ZrPtGe2 (Pmn2_1): biaxial strain in the (010) plane required for a target density

At which biaxial strain in the (010) plane does the density of ZrPtGe2 (Pmn2_1) come to 10.06 g/cm³, within 0.01 g/cm³? This is determined with PBEsol in GPAW. Computations were restricted to 0, +1.2, +2.4 and +3.6 %.

A first run at 0 % gives 10.34 g/cm³. The result is too high. It is known that stretching a crystal usually lowers its density, which points to +1.2 %. The run at +1.2 % gives 10.25 g/cm³. A straight line through the last two runs reaches the target at about +3.7 %. The nearest available setting, +3.6 %, gives 10.06 g/cm³. This lies within tolerance, so the search stops after three runs.

The runs described above are summarized in the following table, in order of execution.

| strain (%) | density (g/cm³) |
|---|---|
| 0 | 10.34 |
| 1.2 | 10.25 |
| 3.6 | 10.06 |